## Looking for the right band gap among crystals of space group P2_1/c

Which of 8 crystals of space group P2_1/c has a band gap of 2.834 eV, within 0.100 eV? Calculations with HSE06+D3 in VASP, one candidate at a time, can find out.

Known values of mean atomic mass for all candidates are collected below.

```
candidate  mean atomic mass (u)
C5Cl4                      22.4
H4CSN2                      9.5
H4CN2O                      7.5
TeH4CN2                    21.5
C5Br4                      42.2
C5F4                       15.1
GeH3F                      18.9
P2Se3                      59.8
```

A useful pattern holds for crystals of space group P2_1/c in earlier results: a higher mean atomic mass mostly comes with a smaller band gap.

First up is C5Cl4, with a result of 3.080 eV. Above the target, then. Next in line is C5Br4, chosen for its higher mean atomic mass of 42.2 u, and it gives 2.846 eV. This crystal fits, and the search ends here.